**Choosing among crystals that contain tungsten by basal-plane product of resistivity and mean free path**

Which crystal has a basal-plane product of resistivity and mean free path of 17.87 ×10⁻¹⁶ Ω m², within 0.40 ×10⁻¹⁶ Ω m²? There are 8 crystals that contain tungsten to choose from. We calculate the basal-plane product of resistivity and mean free path for one at a time, with r2SCAN in the unnamed plane-wave code.

We already know the Fermi velocity of every candidate from earlier calculations. The values are as follows.

| candidate | structure | mean Fermi velocity (×10⁵ m/s) |
|---|---|---|
| VWC2 | P-4m2 | 3.821 |
| TiTaW2 | P4/mmm | 4.923 |
| WMoC | R3m | 6.094 |
| ZrWSi | P3m1 | 4.053 |
| TiWSi | P3m1 | 2.345 |
| CuRuW2 | I4/mmm | 3.585 |
| WMo2 | I4/mmm | 7.518 |
| VW2 | I4/mmm | 6.897 |

What do earlier results tell us? For crystals that contain tungsten, the basal-plane product of resistivity and mean free path is mostly smaller when the Fermi velocity is higher. We pick candidates with this in mind. Start with WMoC. Its basal-plane product of resistivity and mean free path is 7.54 ×10⁻¹⁶ Ω m². This is too low. So we pick a crystal with a lower Fermi velocity: CuRuW2, with 3.585 ×10⁵ m/s. It gives 8.80 ×10⁻¹⁶ Ω m². The result lies below the target. So we turn to TiWSi, which has a lower Fermi velocity of 2.345 ×10⁵ m/s. Its value is 26.96 ×10⁻¹⁶ Ω m². The results so far and the search rule place the wanted Fermi velocity between 2.345 ×10⁵ m/s and 3.585 ×10⁵ m/s. None of the untried candidates has a Fermi velocity in that range. The closest result was that of CuRuW2, at 8.80 ×10⁻¹⁶ Ω m². The search ends here after three runs.